Finding the biaxial strain in the (100) plane that gives SiO2 (I-4m2) a desired volume per atom

At which biaxial strain in the (100) plane does the volume per atom of SiO2 (I-4m2) come to 20.78 Å³, within 0.04 Å³? We settle this by calculations with Vashishta in LAMMPS. Calculations are available only at the following settings: -1.5, -0.75, 0, +0.75 and +1.5 %.

We begin at 0 % and obtain 20.55 Å³. With the result too low, we can rely on a simple physical fact: stretching a crystal usually gives it more volume. The setting that this suggests next is +0.75 %, and it gives 20.75 Å³. Since this agrees with 20.78 Å³ within the tolerance, the search is complete after two runs.